Find the pressure at which H9C14NO (P2_1/c) has a lattice parameter c of 6.135 Å, within 0.020 Å. The runs use rVV10 in the unnamed plane-wave code. We may compute the crystal at 0, 1.5, 3, 4.5 and 6 GPa and at no other setting.

At 0 GPa, the first run gives 6.393 Å. So far the result is too high, and pressure usually shortens the lattice parameters. This points to 1.5 GPa, which gives 6.242 Å. The last two runs, joined by a straight line, meet the target at about 2.6 GPa. At 3 GPa, the nearest setting, the result is 6.126 Å. The result meets the target 6.135 Å within the tolerance, so no further run is needed.

The table below collects each run in turn, from first to last.

```
pressure (GPa)	c (Å)
0	6.393
1.5	6.242
3	6.126
```